Finding the pressure that gives CoAs3 (Im-3) the density we want

At which pressure does CoAs3 (Im-3) reach a density of 6.91 g/cm³, within 0.01 g/cm³? I worked this out with PBEsol calculations in the unnamed code. Runs are possible at -2, -1, 0, 0.3, 0.7 and 1.5 GPa and at no setting in between.

Starting at 0.7 GPa, the calculation gave 7.00 g/cm³. With the current value too high, and given that pressure raises the density, the sensible next step was −1 GPa. It produced 6.91 g/cm³. Since that falls inside the tolerance, no further runs were needed. In total it took two runs.